## A target defect formation energy among point defects in crystals that contain oxygen

We want to find, among 13 point defects in crystals that contain oxygen, a crystal whose defect formation energy is 9.2 eV, allowing 0.6 eV. The defect formation energy is calculated for one candidate after another with PET-OMat-S in UPET.

From earlier calculations we already know the outward shift of the neighbours of every candidate. They are collected here.

| candidate | crystal structure | defect | mean outward shift of neighbours (Å) |
|---|---|---|---|
| Li2TaNbO6 | R3 | Nb vacancy, cell of 39 atoms | 0.25 |
| GeO2 | P4_2/mnm | Ge vacancy, −2% biaxial strain in the (001) plane, cell of 23 atoms | 0.06 |
| InCu7O4 | P2/m | Cu vacancy (site 4 of 4), cell of 23 atoms | 0.06 |
| KAlSiO4 | P6_3 | Al vacancy, cell of 41 atoms | 0.29 |
| Hf2SiSnO8 | I-4m2 | Sn vacancy, cell of 47 atoms | 0.09 |
| AlBiO3 | R3c | Al vacancy, cell of 39 atoms | 0.20 |
| BaSr2Ti2SnO9 | P3m1 | Ti vacancy (site 2 of 2), cell of 29 atoms | 0.17 |
| InCuO2 | R-3m | In-on-Cu antisite, −2% biaxial strain in the (0001) plane, cell of 28 atoms | 0.19 |
| LaAlO3 | I4/mcm | Al vacancy, cell of 39 atoms | 0.12 |
| Ba2LaTaCu2O8 | P4/mmm | Ba vacancy, cell of 27 atoms | 0.05 |
| BaZrO3 | cubic perovskite | Ba vacancy, cell of 39 atoms | 0.11 |
| ZrO2 | P2_1/c | Zr vacancy, cell of 23 atoms | 0.14 |
| InGaZnO4 | R3m | Ga-on-In antisite, cell of 28 atoms | -0.12 |

For point defects in crystals that contain oxygen, earlier results suggest that where the outward shift of the neighbours is larger, the defect formation energy is mostly higher as well. That points us toward the next candidate. We start with the Al vacancy in LaAlO3, which gives 11.5 eV. That is too high, so we turn to a crystal with a smaller outward shift of the neighbours: the Sn vacancy in Hf2SiSnO8, whose outward shift of the neighbours is 0.09 Å. It gives 9.2 eV. So this is the crystal in question, and no further candidates need to be checked.